This entry records a search for the biaxial strain in the (0001) plane at which AlGa5As6 (P3m1) attains a volume per atom of 23.27 Å³ to within 0.08 Å³, using GFN1-xTB in tblite. For this question the available runs cover -2.4, -1.2, 0, +1.2 and +2.4 % only.

The first run, at 0 %, gives 23.66 Å³. The value so far is too high, and since stretching a crystal usually gives it more volume, the next setting to try is -1.2 %, which gives 23.28 Å³. This result lies within the tolerance, and the search ends.